Finding the pressure that gives SiC (zinc blende) the wanted volume per atom

I want to find the pressure at which SiC (zinc blende) has a volume per atom of 10.41 Å³, to within 0.01 Å³. The runs use PBE in Quantum ESPRESSO. The calculations can be set up at 0, 2, 4 and 6 GPa, and at no other settings.

The first run, at 4 GPa, gives 10.31 Å³. The value so far is too low. Since pressure lowers the volume per atom, the next run moves to 2 GPa, which gives 10.40 Å³. With this result inside the tolerance, the search is complete after two runs.